Search of films that contain magnesium for a target work function

This memo records a search among 12 films that contain magnesium for a work function of 3.569 eV within 0.070 eV, calculating one candidate at a time with PBEsol in VASP 6.6.1.

Candidate mean nearest-neighbour distances from earlier calculations are tabulated below.

| candidate | crystal structure | film | mean nearest-neighbour distance (Å) |
|---|---|---|---|
| Mg2Al3Ga5Au5(110) | – | 11 Å, Mg at the surface | 2.59 |
| Li3Mg2Ag3(111) | – | 9 Å, Li at the surface | 2.78 |
| Mg3NiC4(010) | Immm | 6.5 Å | 1.76 |
| MgAl2AgAu2(11-20) | P-3m1 | 9.0 Å | 2.68 |
| MgGaN(100) | P4/nmm | 7.9 Å | 1.93 |
| MgFeF4(100) | Cmmm | 13.4 Å | 1.98 |
| LaMgAg2(110) | – | 10 Å, La at the surface | 2.90 |
| MgCr4Al(110) | – | 8 Å, Mg at the surface | 2.31 |
| Mg2Sc(10-10) | P6_3/mmc | 11.1 Å | 3.15 |
| LaMg2ScGa2(110) | – | 9 Å, La at the surface | 2.74 |
| MgSb2(100) | P2_1/m | 9.1 Å | 2.89 |
| BaMgSi(100) | P4/nmm | 9.2 Å | 2.90 |

Guide for films that contain magnesium: a larger mean nearest-neighbour distance mostly means a smaller work function, according to earlier results.

MgGaN(100) is calculated first. Its work function is 3.736 eV. Since the value exceeds the target, MgFeF4(100) is chosen next for its larger mean nearest-neighbour distance of 1.98 Å. Result: 5.521 eV. Contrary to expectation, the result for MgFeF4(100) moved away from the target. This shows that the mean nearest-neighbour distance does not account for everything. The search continues from here. To bring the value down, a crystal with a larger mean nearest-neighbour distance is taken: Mg2Sc(10-10), at 3.15 Å. Its result is 3.566 eV. This crystal meets the target of 3.569 eV within tolerance. The search ends after three runs.